For InP (wurtzite), the thickness of a film with (10-10) faces is sought that brings the electron affinity to 3.92 eV, within 0.03 eV, using r2SCAN calculations in VASP. The geometries used here were relaxed with PBEsol in an earlier step. Calculations are available only at 3.6, 7.2, 10.8 and 14.4 Å.

At 7.2 Å, the first run yields 3.83 eV. One run cannot show the direction for a value below the target. A run at 3.6 Å is added and gives 3.34 eV. The direction was wrong. At 14.4 Å, on the other side, the value is 3.99 eV. The results at 7.2 Å and 14.4 Å bracket the target. A run at 10.8 Å gives 3.92 eV. The value falls within the tolerance, and no further runs are needed.